The question is at which thickness of a film with (11-20) faces the minimum direct gap of MgHgO2 (P3m1) reaches 0.66 eV, within 0.05 eV. Calculations with PBEsol in VASP answer it. Runs are available only at 5.1, 6.7, 8.4 and 10.1 Å.

The first run, at 5.1 Å, gives 1.68 eV.

The starting setting was the most extreme one available. Its value exceeded the target. Settings on the far side do not exist, so the search moved the other way. With 6.7 Å, the value is 1.57 eV.

The value moved toward the target but fell short. So the next run goes further, to 8.4 Å. It gives 0.95 eV.

The last step went the right way but not far enough. The next run is at 10.1 Å. It gives 0.65 eV.

The target of 0.66 eV is reached within the tolerance. The search ends here after four runs.